# Target lattice parameter a for NaF (rock salt): search over pressure

For NaF (rock salt), the pressure giving a lattice parameter a of 4.63 Å within 0.01 Å is located by calculations with PBEsol in VASP. Runs can be performed at 0, 1.5, 3 and 4.5 GPa, and at no other setting.

A first calculation at 3 GPa gives 4.55 Å.
It is known that pressure usually shortens the lattice parameters. As the value was too low, the search moved to 1.5 GPa, and the result was 4.58 Å.
The linear estimate from the last two runs is about −1.0 GPa. The run is made at 0 GPa, the nearest available setting, and gives 4.63 Å.
This lies within the tolerance of the target value, and the search ends here.